The target is a density of 4.360 g/cm³ for BaS (rock salt), within 0.007 g/cm³. The setting to vary is the biaxial strain in the (111) plane. Each run uses PBEsol in Quantum ESPRESSO 7.5. Runs are possible only at -1.5, -0.75, 0, +0.75 and +1.5 %.

We begin at -1.5 % and get 4.484 g/cm³.

At this point the value is too high. The next setting follows from a known fact: stretching a crystal usually lowers its density. So we take -0.75 %. This gives 4.447 g/cm³.

The last two runs give a straight line. It reaches the target at about +1.01 %. We run at +0.75 %, the nearest setting, and get 4.379 g/cm³.

A straight line through the last two runs reaches the target at about +1.17 %. The nearest available setting is +1.5 %. It gives 4.346 g/cm³.

The results for +0.75 % and +1.5 % bracket 4.360 g/cm³. Both miss the tolerance. We report +1.5 % as the closest, with 4.346 g/cm³. A straight line through the two results gives about +1.18 % for the target.